The task is to find, among 13 crystals that contain magnesium, a crystal with a band gap of 3.5 eV within 0.2 eV. We calculate one candidate after another with r2SCAN, using VASP. The crystal structures come from an earlier relaxation with PBEsol. We already know the mean atomic mass of all candidates, as the following table shows.

| candidate | structure | mean atomic mass (u) |
|---|---|---|
| MgAl2O4 | spinel | 20.3 |
| Mg4HfGeO8 | P3m1 | 34.0 |
| Mg3Hg2Te3S2 | Cm | 92.1 |
| MgMnO3 | R-3 | 25.4 |
| Ba3SrMg2P3Cl3 | Cm | 62.3 |
| MgF2 | P6_3/mmc | 20.8 |
| Li3Mg3Ag2 | Amm2 | 38.7 |
| MgCuO2 | P-6m2 | 30.0 |
| Mg4AlInB12 | Immm | 20.5 |
| MgGePb2N4 | I-42m | 70.9 |
| MgAl2S4 | Pnma | 29.5 |
| Mg2SiGeO6 | R3 | 24.5 |
| MgZnCdS3 | C222_1 | 49.7 |

Earlier results for crystals that contain magnesium show that those with a higher mean atomic mass mostly have a smaller band gap. I use this to guide the choice.

1. We start with MgGePb2N4, whose band gap comes out at 0.0 eV.
2. To raise the result, we look for a crystal with a lower mean atomic mass. Li3Mg3Ag2, at 38.7 u, gives 0.0 eV.
3. Since the last value is too low, the next candidate is MgAl2O4, with a lower mean atomic mass of 20.3 u. We obtain 6.1 eV.
4. A straight line through the last two results places the target at a mean atomic mass of about 28.1 u. Of the remaining candidates, MgAl2S4 comes closest (29.5 u), and it gives 3.5 eV.

This matches 3.5 eV within the tolerance, so the search ends here after four runs.